We next determine the strain along [010] under uniaxial stress that gives CuAuSn8 (C222) a uniaxial stress of -0.19 GPa, within 0.03 GPa, through a series of SevenNet-0 calculations in SevenNet 0.13.0. Runs are available at -1, -0.5, +0.5 and +1 % and at no other settings.

Our first calculation was done at +1 %. It yields 0.29 GPa. The value so far is too high. Since more stretching needs more tensile stress, the next run moved to -0.5 %, which gave -0.12 GPa. Since the previous step had not gone far enough, we moved further in the same direction, to -1 %, which gives -0.25 GPa. The target of -0.19 GPa is bracketed by the results for -1 % and -0.5 %, adjacent settings, but both miss the tolerance. The best available choice is -1 %, giving -0.25 GPa. Drawing a straight line between the two results, the target would be reached at about -0.77 %.